Finding the pressure that sets the minimum direct gap of Al2AsP (R3m)

We wish to know the pressure at which the minimum direct gap of Al2AsP (R3m) comes to 2.038 eV, give or take 0.004 eV. Calculations with WC, carried out in FLEUR, will settle the question. Before these calculations were made, each structure was relaxed using PBEsol. We are restricted to the settings 0, 1.5, 3 and 6 GPa, since runs are possible at these and at no others.

We begin at 0 GPa and obtain 2.126 eV. The opening run, at an extreme setting, gave too high a value. That leaves settings on a single side. Next is 1.5 GPa, with a result of 2.104 eV. A linear estimate from the last two runs puts the target at roughly 6.0 GPa. The nearest setting we can use is 6 GPa, and there the result is 2.039 eV. This is within the tolerance, so the search stops here.